# Finding the share of Te replaced by Se at which ZnCdTe2 (R3m) has a desired mean nearest-neighbour distance

The aim was to find the share of Te replaced by Se at which ZnCdTe2 (R3m) attained a mean nearest-neighbour distance of 2.523 Å within 0.010 Å. Calculations were performed with LDA in the unnamed plane-wave code. Only the settings 0, 25, 50, 75 and 100 % were available for the calculations.

We started at 75 % and obtained 2.505 Å. As the value lay below the target and its dependence on the setting was not yet known, a second point at 100 % was calculated. It gave 2.459 Å.

The previous step moved away from the target. A run on the opposite side, at 50 %, yielded 2.556 Å. Between 50 % and 75 %, two adjacent settings, the result crossed the target of 2.523 Å without either value falling within the tolerance. The nearest result, 2.505 Å, was obtained with 75 %. By linear interpolation, the target corresponded to about 66 %.